## Locating a crystal with a given maximum zone-centre phonon frequency without LO shift among crystals that contain aluminium

We have 15 crystals that contain aluminium and want one with a maximum zone-centre phonon frequency without LO shift of 204 cm⁻¹, give or take 20 cm⁻¹. The maximum zone-centre phonon frequency without LO shift is obtained from SevenNet-0 calculations in SevenNet, for one candidate after another. From earlier calculations, the candidates have these values of mean nearest-neighbour distance:

| candidate | structure | mean nearest-neighbour distance (Å) |
|---|---|---|
| HfAl2PbO6 | R32 | 1.98 |
| Al8Co3 | C2/m | 2.55 |
| Zr10Al3Sn3 | P-62m | 2.87 |
| Al6CuPt2 | I4/mmm | 2.54 |
| Al2Ga2SnO8 | C2/m | 1.89 |
| ZrAl2PbO6 | P4/mmm | 2.00 |
| Al3Ga2BN6 | Cm | 1.80 |
| CaZrAl2Se6 | I-42m | 2.60 |
| AlInS3 | P6_3/mmc | 2.44 |
| Ti2AlO5 | Cmcm | 1.90 |
| Al2CoPt | Heusler | 2.57 |
| Al3Mo | Cu3Au type | 2.79 |
| Al6Cu4IrRu | P2/m | 2.49 |
| Al3CoNi3Pt | Pm | 2.47 |
| Ba3Al2SnO8 | Cm | 2.05 |

In earlier results for crystals that contain aluminium, candidates with a larger mean nearest-neighbour distance have mostly had a lower maximum zone-centre phonon frequency without LO shift, which points the search in a useful direction.

We calculate Al2CoPt first and obtain 246 cm⁻¹. The result lies above the target. We therefore move to CaZrAl2Se6, with a larger mean nearest-neighbour distance of 2.60 Å, and obtain 323 cm⁻¹. Here the rule of thumb fails, since CaZrAl2Se6 moves the result away from the target. We bear in mind that the mean nearest-neighbour distance is not all that counts and continue. To bring the value down, we pick Al3Mo, whose mean nearest-neighbour distance of 2.79 Å is larger. This yields 199 cm⁻¹. This is the crystal we were looking for, and the search ends here.